**Which value of the share of La replaced by Lu gives La3YO6 (Pm) the required lattice parameter a**

The task: find the share of La replaced by Lu at which La3YO6 (Pm) has a lattice parameter a of 5.7093 Å, give or take 0.0050 Å. Each trial is an LDA calculation run in VASP 6.6.1. Keep in mind that results can be obtained for 0, 33.3, 66.7 and 100 % only, so those are the settings we can check.

As a starting point we take 0 %, which gives 5.8811 Å. We began at one end of the range and got a value above the target. The search can only continue in one direction now. Trying 66.7 % gives 5.6977 Å.

Now the target is bracketed by 0 % and 66.7 %. We pick 33.3 %, between the two, and get 5.7240 Å. The search ends without a match. The target of 5.7093 Å falls between 33.3 % and 66.7 %, two neighbouring settings, and neither is close enough. The better of them is 66.7 %, at 5.6977 Å. A straight line between their results crosses the target at about 52 %.

The runs described above are summarised below, from first to last.

| share replaced (%) | a (Å) |
|---|---|
| 0 | 5.8811 |
| 66.7 | 5.6977 |
| 33.3 | 5.7240 |